Screening crystals of space group C2/m for a target band gap

Among 13 crystals of space group C2/m, the aim is a band gap of 3.27 eV within 0.10 eV. Candidates are calculated one after another with LDA in GPAW 26.7.0. All calculations use structures relaxed beforehand with PBEsol.

Already available for all candidates is the mean atomic mass, listed here.

| candidate | mean atomic mass (u) |
|---|---|
| In3Au | 135 |
| Pb4TeSe3 | 149 |
| Cu2Ag3Cl5 | 63 |
| Y2ScInN4 | 49 |
| MgV2O6 | 25 |
| HfSi3O8 | 33 |
| In2Ge2O7 | 44 |
| Al4RuOs | 67 |
| Al10GaInN12 | 26 |
| CdPb5Te6 | 160 |
| Hf2CrN3 | 75 |
| Zr2TaWC4 | 74 |
| Hf5C5O2 | 82 |

For crystals of space group C2/m, earlier results point to a trend: a higher mean atomic mass mostly comes with a smaller band gap. The choice of candidates follows it. First comes Zr2TaWC4, whose band gap comes out as 0.00 eV. This is too low, so a crystal with a lower mean atomic mass comes next: Al10GaInN12, whose mean atomic mass is 26 u. It gives 3.29 eV. That is close enough to 3.27 eV, so the search stops after two runs.